# Searching crystals of four elements for a wanted volume per atom

This entry follows a search through 12 crystals of four elements for a volume per atom of 11.719 Å³, within 0.500 Å³. Each candidate is calculated in turn with BLYP, using SIESTA. The candidates and their known values of mean atomic mass are listed below.

| candidate | structure | mean atomic mass (u) |
|---|---|---|
| InCuH2O2 | P-4m2 | 35 |
| SrTiNi2Sb2 | R3m | 83 |
| ZrHfV4H8 | I-4 | 34 |
| CoNiIrSi6 | I4mm | 53 |
| Cu6PdRhN2 | P4/mmm | 62 |
| MgZrInIr | F-43m | 106 |
| LiNb2AgO6 | R3 | 40 |
| ScTaPd2Si2 | R3m | 82 |
| ZnPbSeS | R3m | 96 |
| NbMo3C2N2 | Pm | 54 |
| BaSrTi2O6 | I4mm | 42 |
| Ta2Nb3VN6 | P3 | 65 |

For crystals of four elements, earlier results point to a rule: a higher mean atomic mass usually means a larger volume per atom. That guides the choice of candidates.

The first candidate is SrTiNi2Sb2, with a volume per atom of 22.590 Å³. Since that is too high, we pick InCuH2O2, whose mean atomic mass is lower at 35 u. Its result is 11.903 Å³. That fits, so the search stops with this crystal.